The question was which of 10 crystals of space group Fm-3m comes to a minimum direct gap of 1.7 eV, within 0.3 eV. I calculated the minimum direct gap one candidate at a time with r2SCAN+D3(BJ) in GPAW 26.7.0. Each candidate's mean nearest-neighbour distance was already available from earlier calculations, and the table below lists them.

| candidate | mean nearest-neighbour distance (Å) |
|---|---|
| Cs2SnF6 | 2.2471 |
| K3Bi | 3.6763 |
| Li3P | 2.5444 |
| Na3As | 3.0310 |
| Li3Bi | 2.8727 |
| Cs3Bi | 4.0188 |
| Cs2GeF6 | 2.1164 |
| K2SiF6 | 1.9537 |
| Cs2SiF6 | 2.0313 |
| Li3As | 2.6202 |

The choice was guided by earlier results for crystals of space group Fm-3m, where those with a larger mean nearest-neighbour distance mostly have a smaller minimum direct gap.

To begin with I took Cs2SnF6, which gave 6.9 eV.

Since the result was above the target, I moved to K3Bi, with a larger mean nearest-neighbour distance of 3.6763 Å, and got 0.9 eV.

That is too low, so next I took a crystal with a smaller mean nearest-neighbour distance: Na3As, whose mean nearest-neighbour distance is 3.0310 Å. It gave 1.0 eV.

This was too low, which called for a smaller mean nearest-neighbour distance. I chose Li3Bi at 2.8727 Å, and the result was 1.8 eV.

This time the result was 1.8 eV for Li3Bi, close enough to 1.7 eV, and four runs had been enough.